This search goes through 12 films with (100) faces that contain nitrogen, calculating one ionisation energy at a time with PBEsol in VASP 6.6.1, until one comes within 0.1 eV of 4.7 eV. From earlier calculations, the candidates have the following values of mean nearest-neighbour distance.

```
candidate        crystal structure                    film  mean nearest-neighbour distance (Å)
CsCSN(100)                    Pnma                   7.9 Å                               1.7844
Sc2GaIn2N5(100)                  –  9 Å, Ga at the surface                               2.0348
Ga3AsN2(100)                  Imm2                   5.1 Å                               1.9893
MgGeN2(100)                 Pna2_1                  13.7 Å                               1.8754
Cu2NCl(100)                     C2                   4.7 Å                               1.9550
Sc5InN6(100)                  C2/m                   6.8 Å                               2.2069
RbPC2N2(100)                     –   9 Å, P at the surface                               1.5614
Al2GaN3(100)                Cmc2_1                  14.1 Å                               1.8688
GaAl3N4(100)                Pmn2_1                   7.8 Å                               1.8491
Sc3Ga2N5(100)                 C2/m                  13.5 Å                               2.0657
Si2CN4(100)                   Aea2                   8.3 Å                               1.4781
InAlN2(100)                 Pna2_1                   8.6 Å                               1.8945
```

Earlier results for films with (100) faces that contain nitrogen show that those with a larger mean nearest-neighbour distance mostly have a lower ionisation energy. We use this to guide the choice of the next candidate.

A first calculation for Sc5InN6(100) gives 3.8 eV.

That is too low. Moving to a smaller mean nearest-neighbour distance, we take Cu2NCl(100), whose mean nearest-neighbour distance is 1.9550 Å. Its result is 6.4 eV.

The linear estimate from the last two results is a mean nearest-neighbour distance of about 2.1197 Å. The closest remaining candidate is Sc3Ga2N5(100), with 2.0657 Å, and it yields 4.3 eV.

From a linear estimate, a mean nearest-neighbour distance of about 2.0446 Å should hit the target. Of the remaining crystals, Sc2GaIn2N5(100) is closest at 2.0348 Å, and its result is 4.7 eV.

With a result this close to 4.7 eV, this crystal is the answer, found after four runs.